# Biaxial strain in its plane and the film height of Ti3SnSe8 (single layer)

Question: at which biaxial strain in its plane does the film height of Ti3SnSe8 (single layer) reach 3.156 Å, within 0.007 Å? Answered by calculations with PBEsol in Quantum ESPRESSO 7.5. Restriction: the setting is limited to -2, -1, 0, +1 and +2 %.

First result, at +1 %, is 3.085 Å.

Since the value is too low and one run cannot show the direction, the next run is at +2 %. It gives 3.051 Å.

The linear estimate is about −1.1 %, and the nearest setting available is −1 %. It gives 3.158 Å.

That meets the target of 3.156 Å within the tolerance, so no further run is needed.

Each run described above appears below, listed in the order it was made.

| strain (%) | height (Å) |
|---|---|
| 1 | 3.085 |
| 2 | 3.051 |
| −1 | 3.158 |